Among 11 crystals that contain hafnium, a crystal with a minimum direct gap of 3.33 eV (tolerance 0.10 eV) is sought. Each candidate is calculated separately with LDA in GPAW. Values of formation energy for all candidates are available from earlier calculations and are given in the table.

| candidate | formation energy (eV/atom) |
|---|---|
| BaSrHf2O6 (Amm2) | −3.70 |
| HfSiN2O (Cc) | −2.08 |
| HfPdGe (half-Heusler) | −0.80 |
| SrHfTiPbO6 (I-4) | −3.17 |
| ZrHfO4 (Pmmn) | −3.87 |
| Sr2HfTiO6 (I4/m) | −3.62 |
| Hf3GeO8 (P-43m) | −3.44 |
| HfNiGe (half-Heusler) | −0.84 |
| Hf4SO7 (P1) | −3.52 |
| Hf4TiSi2SnO16 (P-4m2) | −3.30 |
| HfTiO4 (Cmmm) | −3.57 |

Selection rule, valid for crystals that contain hafnium: a higher formation energy mostly indicates a smaller minimum direct gap, according to earlier results.

For HfPdGe, the first crystal calculated, the minimum direct gap comes out as 1.48 eV. The value is too low. SrHfTiPbO6, with its lower formation energy of −3.17 eV/atom, is calculated next and yields 2.63 eV. To raise the result, ZrHfO4 is chosen, whose formation energy is lower (−3.87 eV/atom). Its value is 4.17 eV. Assuming a linear relation between the last two points gives −3.49 eV/atom. The remaining candidate closest to this in formation energy is Hf4SO7 (−3.52 eV/atom). Its value is 3.27 eV. This crystal meets the criterion, which concludes the search.